It was to be found at which thickness of a film with (11-20) faces the minimum direct gap of Cd2TeSe (P3m1) comes to 1.95 eV, within 0.03 eV. For this, calculations were run with HSE06@PBE in GPAW. The crystal structures had been relaxed with PBEsol before these calculations were made. The settings at which runs are possible are limited to 6.7, 8.9, 11.1 and 13.3 Å.

First, a run at 13.3 Å was made, giving 1.81 eV. Since the first run already used an extreme setting and its value came out too low, the search could only continue in one direction. The next run was made at 8.9 Å, which gave 2.24 eV.

Between 8.9 Å and 13.3 Å the target is passed, so the next run was placed at 11.1 Å, which gave 1.97 eV. This agrees with the target of 1.95 eV within the tolerance. In total, three runs were made.